For Pb3O4 (Pbam), the question is which strain along [010] under uniaxial stress gives a density of 9.78 g/cm³ within 0.01 g/cm³. Each run is an r2SCAN+rVV10 calculation in the unnamed plane-wave code. Calculations are available only at 0, +1.5, +3 and +4.5 %.

The first run, at 0 %, gives 9.87 g/cm³. The last result is too high. As stretching a crystal usually lowers its density, the next candidate is +3 %, whose run gives 9.70 g/cm³. A straight line through the last two runs reaches the target at about +1.6 %. The nearest available setting, +1.5 %, gives 9.78 g/cm³. The result meets the target of 9.78 g/cm³ within the tolerance. The search is complete.

All runs described above are listed below in the order in which they were made.

```
strain (%)  density (g/cm³)
0                      9.87
3                      9.70
1.5                    9.78
```